Crystals that contain sulfur with a target density: a computational search

Among 12 crystals that contain sulfur, we seek one with a density of 4.41 g/cm³ within 0.10 g/cm³. The density is calculated for one candidate at a time with r2SCAN+D3(BJ) in VASP. The mean atomic mass of each candidate, already known, is listed below.

```
candidate  structure  mean atomic mass (u)
TaPt2SnS8       P2/m                    79
GeSn3S8         P2/m                    57
Ti4SeS7         P3m1                    41
Zr2Se3S           Cm                    75
ReMo3S8         Pmm2                    61
SrS        rock salt                    60
In4Se3S         C2/m                    91
NbWSe2S2       P-6m2                    83
Sb2S3           R-3m                    68
SnS2          P6_3mc                    61
W3MoS12           P4                    65
TaMoS4            Cm                    68
```

For crystals that contain sulfur, prior data suggest that the mean atomic mass and the density rise together: a higher mean atomic mass mostly coincides with a higher density. This relation is used to guide the search.

The first candidate is TaPt2SnS8, with a calculated density of 6.43 g/cm³.

With the result too high, GeSn3S8 is selected for its lower mean atomic mass (57 u). Its calculated value is 4.28 g/cm³.

A linear estimate places the target at a mean atomic mass of about 58 u. Among the candidates still available, SrS (60 u) lies nearest and returns 3.65 g/cm³.

For SrS, the value departed from the target against expectation, so the mean atomic mass alone does not determine the outcome. The search proceeds nonetheless. With the result too low, Sb2S3 is selected for its higher mean atomic mass (68 u). Its calculated value is 4.67 g/cm³.

The linear estimate based on the preceding two results gives a mean atomic mass of roughly 66 u. We therefore calculate W3MoS12 (65 u), the closest remaining candidate, and obtain 4.50 g/cm³.

This crystal is therefore the one sought, and the search ends after five runs.